The task is to find out at which shear strain between [001] and [110] the mean nearest-neighbour distance of Al (fcc) equals 2.835 Å, within 0.002 Å, using calculations with PBEsol in SIESTA 5.4.2. The available settings are 0, +1.12, +2.25 and +3.38 %, and runs can only be done at these values.

Our first run is at 0 %. It gives 2.845 Å.

Here is what we know so far: the first run used the end of the range, and its value is too high. The remaining settings all lie on one side of it. Trying +1.12 % next, we get 2.834 Å.

Good, that lies within the tolerance of the target value. The search ends here.